For In4Au (Ccce), the biaxial strain in the (001) plane is sought at which the volume per atom equals 26.38 Å³ within 0.04 Å³. The search uses PBE as implemented in VASP. Only the settings -1.5, -0.75, 0, +0.75 and +1.5 % are available for these runs.

Run one is made at 0 % and gives 26.04 Å³. The value so far is too low. Since stretching a crystal usually gives it more volume, the next setting lies on the side this indicates, and +0.75 % gives 26.23 Å³. On a linear estimate from the two most recent runs, the target lies near +1.34 %. A run at +1.5 %, the nearest available setting, gives 26.40 Å³. That lies within tolerance of the target of 26.38 Å³, and the search stops after three runs.